# Search among crystals of the Cu3Au type for a given density

The task is to find which of 9 crystals of the Cu3Au type has a density of 17.4 g/cm³, within 0.4 g/cm³. Single-candidate runs with PW91 in SIESTA are used. Candidates and their known mean atomic mass:

| candidate | mean atomic mass (u) |
|---|---|
| TiPd3 | 91.78 |
| TaRu3 | 121.04 |
| MnPt3 | 160.04 |
| TiZn3 | 61.00 |
| CaBi3 | 166.75 |
| MnPd3 | 93.55 |
| MnNi3 | 57.75 |
| ZrIr3 | 166.97 |
| Ni3Si | 51.04 |

The selection uses a trend seen in earlier results for crystals of the Cu3Au type: a higher mean atomic mass mostly comes with a higher density.

The first candidate is MnPd3. Its density comes out as 10.3 g/cm³.

The result is too low. ZrIr3, with a higher mean atomic mass of 166.97 u, follows and gives 17.6 g/cm³.

This is within the tolerance of the target, so this crystal is the one sought.